Sought is a crystal among 12 films with (100) faces whose ionisation energy is 8.3 eV (within 0.1 eV). Candidates are calculated one after the other with HSE06@PBE, using GPAW. All structures had been relaxed beforehand, with PBE.

The band gap of each candidate, known from earlier calculations, is listed in the table below.

```
candidate,crystal structure,film,band gap (eV)
Al2GaAs3(100),I-4m2,8.1 Å,1.81
Mg2ZnO3(100),C2/m,6.4 Å,3.99
BaClF(100),P4/nmm,11.1 Å,6.19
YZnAsO(100),P4/nmm,5.9 Å,0.98
MgZnF4(100),P-42_1m,9.5 Å,6.91
AlGa4P5(100),Imm2,3.9 Å,2.71
Pb3SeS2(100),Imm2,8.6 Å,1.77
CaMgH4(100),P2_1/m,11.5 Å,3.76
Zr2SiSnO8(100),I-4m2,3.4 Å,4.08
AlGa2SbP2(100),I-4m2,8.1 Å,1.29
LiGeBO4(100),I-4,4.6 Å,5.61
LaClO(100),P4/nmm,6.2 Å,5.61
```

Among films with (100) faces, a larger band gap has mostly been found together with a higher ionisation energy in earlier results. The choice of the next candidate was guided by this. A first calculation for Zr2SiSnO8(100) yields 7.9 eV. The value lies below the target, and a candidate with a larger band gap is taken: LiGeBO4(100) (5.61 eV), which gives 8.3 eV. With this, the sought crystal is found, and no further candidates were calculated.